Our task is to locate the shear strain between [001] and [010] that brings the band gap of SrLa2HfO6 (P2_1/c) to 4.367 eV, within 0.004 eV, by means of LDA calculations in VASP. The admissible settings for a run are 0, +1.2, +2.4 and +3.6 %. No other values can be treated.

The first run, at 0 %, gives 4.397 eV. The first run was made at the extreme setting, and the value obtained is too high. Only settings on one side remain, so +2.4 % is taken next. It gives 4.367 eV. This value is close enough to 4.367 eV, and the search is complete after two runs.